I tried to determine the pressure at which Sn2TeS (P4/mmm) reaches a lattice parameter a of 4.2989 Å, allowing a deviation of 0.0030 Å. All runs were done with PBEsol in CP2K. My calculations are limited to the settings 0, 0.5, 1 and 2 GPa.

For a starting point I chose 0 GPa. This gave 4.3302 Å. Because pressure usually shortens the lattice parameters, and my value was too high, I tried 0.5 GPa next and obtained 4.3137 Å.

From a linear estimate based on the last two runs, the target should be at about 0.95 GPa. I ran the closest available setting, 1 GPa, and got 4.3005 Å. Because this result is within the tolerance of the target, I did not need any further runs.

For reference, the table gives each of these runs in the sequence I ran them.

```
pressure (GPa)   a (Å)
0               4.3302
0.5             4.3137
1               4.3005
```